Searching sheets that contain tantalum for a target work function

Target: a work function of 5.740 eV, within 0.030 eV. Candidates: 9 sheets that contain tantalum. Method: PBE in GPAW 26.7.0, one crystal per run. The table below lists the mean nearest-neighbour distance of each candidate, taken from earlier calculations.

```
candidate,mean nearest-neighbour distance (Å)
TaBiSe4,2.6391
TaWSe2S2,2.4793
TaNbSb2S8,2.4999
ZrHfTa2Se8,2.6316
TaW3S8,2.4281
ZrTaSnSe6,2.6433
ZrTaMoTe6,2.7922
Ta2Nb2Te4SeS3,2.5797
Ta2Nb2Te4Se3S,2.6152
```

For sheets that contain tantalum, previous results indicate that the work function mostly falls as the mean nearest-neighbour distance rises: a larger mean nearest-neighbour distance tends to mean a smaller work function. The choice of candidate follows this trend. First up is TaWSe2S2, with a calculated work function of 5.570 eV. Since the value is too low, the next choice is TaW3S8, whose mean nearest-neighbour distance of 2.4281 Å is smaller. It yields 5.758 eV. This crystal meets the target of 5.740 eV within the tolerance, so it is the one we were looking for, found after two runs.